## Finding the biaxial strain in the (110) plane at which Sc2AlN3 (I4/mmm) reaches a target maximum zone-centre phonon frequency without LO shift

At which biaxial strain in the (110) plane does the maximum zone-centre phonon frequency without LO shift of Sc2AlN3 (I4/mmm) reach 676.76 cm⁻¹, within 4.00 cm⁻¹? Calculations with PBE in Quantum ESPRESSO 7.5 are used to find it. Only the settings -2.4, -1.2, 0, +1.2 and +2.4 % are available for runs.

Run 1, at 0 %: 698.87 cm⁻¹. Too high. To find the direction, a second run follows at -2.4 %, giving 745.63 cm⁻¹. A straight line through the last two runs reaches the target at about +1.1 %. The nearest available setting is +1.2 %, which gives 677.90 cm⁻¹. This is within the tolerance, and the search ends after three runs.

All runs from the text above, in order of execution, are collected in the table below.

```
strain (%)  max. phonon at Γ, no LO shift (cm⁻¹)
0                                         698.87
-2.4                                      745.63
1.2                                       677.90
```